## Si9Ge (Cm): determination of the pressure that yields a specified band gap

The target is a band gap of 0.46 eV ± 0.01 eV for Si9Ge (Cm). The pressure is varied, and each setting is evaluated with LDA in VASP. These calculations start from structures relaxed with a different method, PBEsol. Of all conceivable settings, runs are possible only at 0, 1.5, 3 and 6 GPa.

At 3 GPa, the first calculation yielded 0.41 eV. A value below the target was obtained, and one run alone gives no direction, so 1.5 GPa was tried next, with the result 0.43 eV.

A straight line through the last two runs reaches the target at about -0.8 GPa. The nearest available setting, 0 GPa, gave 0.46 eV. The target of 0.46 eV is thereby met within the tolerance, and the search was stopped.